We want to find the biaxial strain in the (0001) plane at which Ti2AlCuO6 (R3) has a minimum optical phonon frequency of 74 cm⁻¹, to within 1 cm⁻¹, using PBEsol in the unnamed code. Because runs can only be done at -1.2, 0, +1.2 and +2.4 %, the question has to be settled at one of these settings.

Starting from 0 %, the result is 86 cm⁻¹.

Because the result is too high and the trend is not yet known, a second calculation follows at +1.2 %, with 79 cm⁻¹.

Drawing a straight line through the last two results puts the target near +2.1 %, so we run at +2.4 %, the closest setting available, and get 74 cm⁻¹.

This meets the tolerance, and the search is finished.

For reference, all of these runs are collected here in the order in which they were made.

```
strain (%)  min. optical phonon at Γ (cm⁻¹)
0                                        86
1.2                                      79
2.4                                      74
```